At which strain along [010] under uniaxial stress does the uniaxial stress of In5As2P3 (Cm) come to 1.756 GPa, within 0.200 GPa? We answer this with PET-OMAD-S calculations in UPET. The search is limited to the settings -2.4, -1.2, +1.2 and +2.4 %.

We start at −2.4 %. The result is −1.940 GPa.

The value so far is too low. We know that more stretching needs more tensile stress. The next setting is therefore +1.2 %. It gives 0.928 GPa.

The linear estimate from the last two runs is about +2.2 %. We run the nearest setting, +2.4 %. The result is 1.767 GPa.

This is close enough. The search is complete after three runs.